The task: find which of 10 crystals of the WC type reaches a maximum zone-centre phonon frequency without LO shift of 561.6 cm⁻¹, within 20.0 cm⁻¹, calculating one candidate at a time with PBE in the unnamed plane-wave code.

The bulk modulus of the candidates, taken from earlier calculations, is listed below.

```
candidate	bulk modulus (GPa)
MoN	348
AlSn	48
CaEu	15
CoCu	167
NbN	314
HfMn	94
VN	332
CrN	355
TaN	338
WN	375
```

Among crystals of the WC type, a higher bulk modulus mostly goes with a higher maximum zone-centre phonon frequency without LO shift, according to earlier results. The search uses this.

For TaN, the first candidate, the maximum zone-centre phonon frequency without LO shift is 529.5 cm⁻¹.

The value is too low, so CrN is tried next for its higher bulk modulus of 355 GPa. It gives 574.3 cm⁻¹.

Being close enough to 561.6 cm⁻¹, this crystal ends the search.